### Finding the pressure that gives KScTi2O6 (I-42m) a chosen mean nearest-neighbour distance

At what pressure does the mean nearest-neighbour distance of KScTi2O6 (I-42m) come to 2.038 Å, give or take 0.002 Å? This search answers the question with CHGNet 0.3.0 calculations run in the chgnet package. Runs are available at 0, 3, 6 and 12 GPa and at no other settings.

A first calculation at 0 GPa returns 2.058 Å.

The value obtained so far is too high. Since pressure usually brings the atoms closer together, the next run uses 3 GPa, which gives 2.048 Å.

From the last two results, a linear estimate places the target at roughly 6.0 GPa. The run at 6 GPa, the nearest available setting, yields 2.039 Å.

That is within the tolerance, and the search stops here, after three runs in total.